I am looking for a crystal among 10 crystals that contain cobalt whose band gap is 1.197 eV, within 0.060 eV. Each candidate is calculated in turn with r2SCAN+rVV10 in VASP. Below, the candidates are listed with their volume per atom, taken from earlier calculations.

```
candidate              volume per atom (Å³)
TiCoSb (half-Heusler)                16.614
CoNi3Si8 (R-3m)                      12.705
TiCo2MoSi2 (Pmn2_1)                  12.444
HfCo2Si2 (I4/mmm)                    12.971
CoCl2 (CdI2 type)                    20.279
TaCoSi (half-Heusler)                14.512
NbCoSi (half-Heusler)                14.533
Co2CuSn (Heusler)                    12.573
FeCo3Ni3Pt (P4mm)                    11.373
VCoSi (half-Heusler)                 12.916
```

The choice is guided by earlier results for crystals that contain cobalt. In these, crystals with a larger volume per atom mostly also have a larger band gap. The first candidate is TiCo2MoSi2, and its band gap comes out as 0.000 eV. The result is below the target. I turn to a crystal with a larger volume per atom, TiCoSb (16.614 Å³), which gives 1.187 eV. So this is the crystal that fits the target of 1.197 eV. The search ends after two runs.